I wanted to find the strain along [001] under uniaxial stress at which Li6BrClO2 (P4/mmm) had a minimum direct gap of 6.14 eV, to within 0.01 eV, and ran HSE06@PBE calculations in GPAW 26.7.0 to find it. Before these runs, the structures had already been relaxed with PBE. Runs were possible at 0, +1.2, +2.4 and +3.6 % and at no other settings.

My first run was at 0 %. It gave 6.18 eV. The result from the first run, made at an end setting, was too high. Because no setting existed past that end, the search could only continue in one direction, and +1.2 % gave 6.14 eV. That was within the tolerance of the target, so the search stopped there.